**Finding a crystal with a given band gap among crystals of space group Cm**

The aim was to find, among 9 crystals of space group Cm, a crystal with a band gap of 3.501 eV within 0.100 eV. Calculations used TPSS in VASP 6.6.1, one candidate after another.

We list below the mean nearest-neighbour distance of each candidate. The values come from earlier calculations.

```
candidate	mean nearest-neighbour distance (Å)
ScIn3O6	2.09
AlGaIn4Sb6	2.78
Mg3CdS4	2.47
In3AsPN	2.36
Ta2Nb4AsP5	2.54
GaIn5Sb3As3	2.66
Zn3CdHg2O6	2.06
ScGa3O6	1.89
ScAl3O6	1.82
```

For crystals of space group Cm, earlier results show that the band gap is mostly smaller where the mean nearest-neighbour distance is larger. The search made use of this.

1. We began with In3AsPN, which gives 0.000 eV.
2. The result falls short of the target. ScAl3O6, with its smaller mean nearest-neighbour distance of 1.82 Å, gives 4.272 eV.
3. The linear estimate for the mean nearest-neighbour distance is 1.92 Å. Among those left, ScGa3O6 is closest, at 1.89 Å. Its value is 2.753 eV.

The search ends here with no result. The mean nearest-neighbour distance sought lies between 1.82 Å and 1.89 Å, as follows from the computed values and the search rule. None of the uncomputed candidates falls in this window. The closest result remains that of ScGa3O6, at 2.753 eV, against a target of 3.501 eV.